## TaNbP2 (Imm2): biaxial strain in the (100) plane required for a given density

Target: a density of 8.874 g/cm³ within 0.020 g/cm³ for TaNbP2 (Imm2). Variable: biaxial strain in the (100) plane. Calculations: PBEsol, GPAW. The admissible settings are 0, +1, +2 and +3 %, and no others.

The first run is at +2 % and gives 8.779 g/cm³. The value is too low. Given that stretching a crystal usually lowers its density, the appropriate next setting is +1 %. The run with +1 % gives 8.877 g/cm³. That meets the target of 8.874 g/cm³ within the tolerance, so no further run is needed.